Finding a crystal with a set density among crystals of space group I4/mmm

Among 14 crystals of space group I4/mmm, one with a density of 9.91 g/cm³ is sought. The tolerance is 0.20 g/cm³. Calculations use MACE-MPA-0 in MACE and cover one candidate per run.

The mean atomic mass is available for all candidates. The table shows it.

| candidate | mean atomic mass (u) |
|---|---|
| Gd2SbO2 | 93.65 |
| Zr4TiO10 | 38.18 |
| HfNb2N3 | 67.72 |
| Na2PtH4 | 35.01 |
| ScMn4Al8 | 36.97 |
| BaBe2P2 | 43.46 |
| BaAl4 | 49.05 |
| Li2La2Si3O10 | 31.53 |
| Ba3Y2O6 | 62.35 |
| Zr2Au | 126.47 |
| ZrCo2Sn2 | 89.30 |
| YAl2GaN4 | 33.58 |
| Pb4TeSe2S | 143.30 |
| Hf2NbN3 | 81.98 |

The choice of candidates relies on earlier results for crystals of space group I4/mmm. There, the density mostly rises with the mean atomic mass. Those with a higher mean atomic mass mostly have a higher density. YAl2GaN4 is calculated first. It gives 5.13 g/cm³. Too low. The next pick is Gd2SbO2, whose mean atomic mass is higher, at 93.65 u. It gives 7.62 g/cm³. The result falls short. The search moves to a higher mean atomic mass. The candidate is Zr2Au, at 126.47 u. The result is 9.95 g/cm³. The calculation for Zr2Au gives 9.95 g/cm³. The target is met after three runs.